# Picking one of the crystals that contain zinc by its band gap

I searched 11 crystals that contain zinc for one with a band gap of 2.283 eV, allowing 0.080 eV either way. The band gap of each candidate came from a separate PBEsol calculation in VASP 6.6.1. The mean atomic mass of every candidate was known beforehand. Here it is:

| candidate | structure | mean atomic mass (u) |
|---|---|---|
| Zn4HgTe2Se2S | R3m | 90.73 |
| HfZnN2 | I4_1/amd | 67.97 |
| Zn2SiO4 | Pbam | 31.83 |
| SrZn2Cu3 | P6/mmm | 68.17 |
| Na2Zn2S3 | P2_1/c | 38.99 |
| ZnCu2SiS4 | Pmn2_1 | 43.60 |
| Sc2ZnGa | Heusler | 56.25 |
| Zn4Sn4Sb2AsP5 | P1 | 75.60 |
| Zn6Mo | Fm-3m | 69.75 |
| Zn5Cd2Ni5 | P-3m1 | 70.43 |
| Zn2CdTe3 | I-4m2 | 104.33 |

A helpful pattern from earlier work on crystals that contain zinc is that those with a higher mean atomic mass mostly have a smaller band gap. We can use that to decide which candidate to try.

The search begins with HfZnN2. Its band gap is 0.975 eV. Since the value falls short, the next candidate is Zn2SiO4, whose mean atomic mass of 31.83 u is lower. The result is 2.300 eV. That is close enough to 2.283 eV, so the search stops with this crystal.